Matching a set minimum direct gap within a group of crystals that contain gallium

Calculations with HSE03 in VASP search 11 crystals that contain gallium for a minimum direct gap of 1.77 eV, within 0.20 eV. One candidate is calculated at a time. Before the calculations, all structures were relaxed with r2SCAN.

The table below gives the known mean atomic mass of every candidate.

```json
[
  {"candidate": "AlGaIn2Sb4", "structure": "R3m", "mean atomic mass (u)": 102},
  {"candidate": "GaInO3", "structure": "P6_3/mmc", "mean atomic mass (u)": 47},
  {"candidate": "BaZrGa2O6", "structure": "P4/mmm", "mean atomic mass (u)": 46},
  {"candidate": "AlGaIn2As4", "structure": "R3m", "mean atomic mass (u)": 78},
  {"candidate": "GaBAsP", "structure": "Pmm2", "mean atomic mass (u)": 47},
  {"candidate": "YGaO3", "structure": "Pnma", "mean atomic mass (u)": 41},
  {"candidate": "Al2Ga3As5", "structure": "I-4m2", "mean atomic mass (u)": 64},
  {"candidate": "Ga3SbAs2", "structure": "P3m1", "mean atomic mass (u)": 80},
  {"candidate": "AlGaAsP", "structure": "R3m", "mean atomic mass (u)": 51},
  {"candidate": "GaAl3N4", "structure": "Cm", "mean atomic mass (u)": 26},
  {"candidate": "GaIn3N4", "structure": "Pc", "mean atomic mass (u)": 59}
]
```

Earlier results for crystals that contain gallium suggest a rule. A higher mean atomic mass mostly comes with a smaller minimum direct gap. Candidates were chosen with this in mind.

1. The first candidate is BaZrGa2O6. Its minimum direct gap is 3.28 eV.
2. The value is too high. The search moves to a higher mean atomic mass. Al2Ga3As5, with 64 u, gives 1.67 eV.

The crystal meets the condition. The search took two runs.